At what biaxial strain in the (110) plane does ZnCu2GeSe4 (I-42m) have a density of 5.489 g/cm³, within 0.007 g/cm³? PBEsol runs in the unnamed code are used to find out. The available settings are 0, +0.75, +1.5 and +2.25 %, and nothing in between can be run.

Run one: 0 %, giving 5.636 g/cm³. So far the result is too high, and stretching a crystal usually lowers its density. That points to +0.75 %, which gives 5.588 g/cm³. By a linear estimate, the target lies near +2.30 %. The next run uses the nearest setting, +2.25 %, and returns 5.489 g/cm³. That meets the target: +2.25 %, with 5.489 g/cm³, after three runs.

Every run mentioned so far is collected in the following table, first to last.

| strain (%) | density (g/cm³) |
|---|---|
| 0 | 5.636 |
| 0.75 | 5.588 |
| 2.25 | 5.489 |